## Searching among crystals of space group Imm2 for a wanted formation energy

Using MACE-MPA-0 in MACE, we calculate the formation energy of 10 crystals of space group Imm2 one by one until a value of -1.889 eV/atom, within 0.090 eV/atom, turns up.

Earlier calculations give the following values of volume per atom for the candidates:

<table>
<tr><th>candidate</th><th>volume per atom (Å³)</th></tr>
<tr><td>Si4Ge4SnC</td><td>20.40</td></tr>
<tr><td>TiTaN2</td><td>10.34</td></tr>
<tr><td>TiGe3O8</td><td>11.40</td></tr>
<tr><td>BaSn2PbO6</td><td>14.36</td></tr>
<tr><td>In2BAs3</td><td>23.92</td></tr>
<tr><td>GaIn2AsN2</td><td>17.99</td></tr>
<tr><td>Mg2Zn3O5</td><td>12.33</td></tr>
<tr><td>AlGaIn2O6</td><td>16.33</td></tr>
<tr><td>MgZn4S3O2</td><td>16.87</td></tr>
<tr><td>LiTi2O4</td><td>10.31</td></tr>
</table>

For crystals of space group Imm2, earlier results show that the formation energy is mostly higher where the volume per atom is larger. We let this guide the search. Candidate one: LiTi2O4. Result: -2.954 eV/atom. That's too low, so next is a crystal with a larger volume per atom: BaSn2PbO6, at 14.36 Å³. It gives -1.940 eV/atom. This is the crystal we were looking for, so the search ends here.